Among 10 crystals that contain vanadium, the one with a maximum atomic spin moment of 2.504 μB, within 0.040 μB, was sought by calculating one candidate after another with LAK in VASP 6.6.1. The crystal structures used here had been relaxed beforehand with PBE+D3(BJ). Earlier calculations give the density of states near the Fermi level of every candidate, and these values are collected in the following table.

| candidate | DOS within 0.2 eV of the Fermi level (states/eV per atom) |
|---|---|
| VBi2SbI2 (P-6m2) | 0.49 |
| VMo2Se3S3 (P3m1) | 0.12 |
| VSbAs2I2 (P-6m2) | 0.51 |
| ScVTe2Se2 (P-6m2) | 0.42 |
| VWSe4 (P-6m2) | 0.09 |
| VSbAs2Br2 (P-6m2) | 0.34 |
| VBiSe4 (P-6m2) | 0.42 |
| VPtS4 (P2/m) | 0.40 |
| TaVS4 (P-6m2) | 0.37 |
| VPtTe4 (P2/m) | 0.39 |

The choice of candidates was guided by a trend seen earlier for crystals that contain vanadium: where the density of states near the Fermi level is higher, the maximum atomic spin moment is mostly larger as well.

The first calculation, for VWSe4, gives a maximum atomic spin moment of 1.105 μB.

As the result falls short of the target, VBi2SbI2, with a higher density of states near the Fermi level of 0.49 states/eV per atom, is calculated next and gives 2.509 μB.

That matches 2.504 μB within the tolerance, so this crystal is the one being looked for.